## Finding the pressure that gives CO2 (R-3c) a chosen maximum zone-centre phonon frequency without LO shift

Our target is a maximum zone-centre phonon frequency without LO shift of 2488 cm⁻¹ for CO2 (R-3c), within 1 cm⁻¹. We vary the pressure and calculate each setting with HSE06+D3 in VASP. Here the calculation accepts only a few settings, namely 0, 1, 2, 3 and 4 GPa.

A first calculation at 0 GPa gives 2469 cm⁻¹.

Our first choice is the setting at one end of the range, and the result is too low. Only one side is left to search. We continue with 2 GPa, which gives 2483 cm⁻¹.

The last two runs, joined by a straight line, put the target at about 2.7 GPa. We take 3 GPa as the nearest setting and find 2488 cm⁻¹.

That value lies close enough to the target, 2488 cm⁻¹, and we stop after three runs.

The following table gathers each of these runs in the sequence we performed them.

| pressure (GPa) | max. phonon at Γ, no LO shift (cm⁻¹) |
|---|---|
| 0 | 2469 |
| 2 | 2483 |
| 3 | 2488 |